Among 13 crystals of 5 elements I want to find one with a band gap of 5.05 eV, within 0.10 eV. The band gap is computed with r2SCAN in the unnamed code for one candidate after another.

Here is the formation energy of each candidate, as found in earlier calculations.

| candidate | formation energy (eV/atom) |
|---|---|
| Rb2KTa2NbO9 (P3m1) | −2.814 |
| Cu4SeC4S3N4 (R3m) | 0.131 |
| BaHfTiSnO6 (F-43m) | −2.984 |
| Ni2PdPtSi3Ge (Pm) | −0.483 |
| BeCu2GeTe2Se2 (C2) | −0.306 |
| Si2SnPbAs2P2 (Cm) | 0.081 |
| MgZnSi2Sb2As2 (C2) | −0.169 |
| Al2GaInBN5 (R3m) | −0.729 |
| MgCd3SiSnO8 (R3m) | −1.909 |
| Zr2HfTi2NbN6 (Amm2) | −1.766 |
| Fe2TeSO8F2 (C2) | −1.496 |
| ZnAlGaSiAs4 (I-4) | −0.410 |
| BaSrZrSnO6 (P4/nmm) | −3.040 |

I rely on a pattern seen earlier for crystals of 5 elements: those with a higher formation energy mostly show a smaller band gap. I start with Fe2TeSO8F2, whose band gap comes out at 1.61 eV. The value falls short, so I look for a lower formation energy and pick BaSrZrSnO6, at −3.040 eV/atom. Its result is 5.03 eV. That is within the tolerance, so this is the crystal I was looking for.